Using r2SCAN in VASP, we calculate the formation energy of 13 crystals of space group C222 one after the other until one of them comes within 0.1000 eV/atom of -3.2267 eV/atom. Earlier calculations provide the mean nearest-neighbour distance of every candidate, as summarized in the following table.

| candidate | mean nearest-neighbour distance (Å) |
|---|---|
| AuSn2Bi2 | 2.95 |
| CdHgAs2P2 | 2.40 |
| TaNb2Ge6 | 2.66 |
| Sc4GeSnTe8 | 2.91 |
| HfTi2VO8 | 1.95 |
| Ta2NbAl6 | 2.71 |
| ZrTi3O8 | 1.95 |
| SrCa3Si8 | 2.57 |
| ZrTi3S8 | 2.41 |
| Ti2NbVGe8 | 2.60 |
| ZrTiNb2Si8 | 2.56 |
| In6SbAsP4 | 2.60 |
| Sn5Pb3 | 3.09 |

For crystals of space group C222, earlier calculations show that the formation energy is mostly higher where the mean nearest-neighbour distance is larger. We made use of this trend when choosing candidates. The search begins with Sn5Pb3. Its formation energy is 0.1104 eV/atom. The result is above the target. We therefore pick HfTi2VO8, whose mean nearest-neighbour distance is smaller at 1.95 Å, and obtain -3.2776 eV/atom. This crystal is the one the search was after. Finding it took two runs in total.